### Target mean nearest-neighbour distance of InAs (zinc blende): determination of the required share of In replaced by Ga

For InAs (zinc blende), the share of In replaced by Ga giving a mean nearest-neighbour distance of 2.542 Å within 0.008 Å is located with PBEsol calculations in GPAW. The settings available for runs are limited to 0, 25, 50, 75 and 100 %.

Starting at 50 %, the result is 2.519 Å.

The value is too low. To find which way to go, a run at 100 % is made, giving 2.464 Å.

The linear estimate based on the last two runs is 29 %. Taking the nearest available setting, 25 %, yields 2.543 Å.

This result lies within the tolerance of the target value, so no further runs were made.

Listed below are all of the runs mentioned, in the order in which they were performed.

```json
[
  {"share replaced (%)": 50, "mean nearest-neighbour distance (Å)": 2.519},
  {"share replaced (%)": 100, "mean nearest-neighbour distance (Å)": 2.464},
  {"share replaced (%)": 25, "mean nearest-neighbour distance (Å)": 2.543}
]
```